### Selecting from crystals of space group Cm that contain sulfur by density

Which of 10 crystals of space group Cm that contain sulfur has a density of 6.1 g/cm³, within 0.1 g/cm³? The density is calculated with Stillinger-Weber in LAMMPS 22 Jul 2025, one candidate at a time. The table gives the known mean atomic mass for every candidate.

```
candidate      mean atomic mass (u)
CdHg4Te4S                    145.72
Zn5Se2S3                      58.10
ZnCd9Hg2S12                   77.62
Zn3CdHg2Se3S3                 86.90
Cd6TeSe2S3                    88.02
Cd2Hg2SeS3                   100.14
Cd2HgSeS2                     94.75
Cd3SeS2                       80.05
ZnCd3SeS3                     72.22
ZnCd3Se3S                     83.95
```

Earlier results show a pattern for crystals of space group Cm that contain sulfur. Those with a higher mean atomic mass mostly also have a higher density, which guides the next pick.

ZnCd3Se3S is run first and yields 5.4 g/cm³.

The result falls short, so the search moves to a higher mean atomic mass: Cd2Hg2SeS3 (100.14 u) yields 6.5 g/cm³.

On a straight line through the last two points, the target lies near a mean atomic mass of 94.25 u. Cd2HgSeS2 (94.75 u) is nearest and yields 6.1 g/cm³.

This is the crystal the search was for, and no further candidate is checked.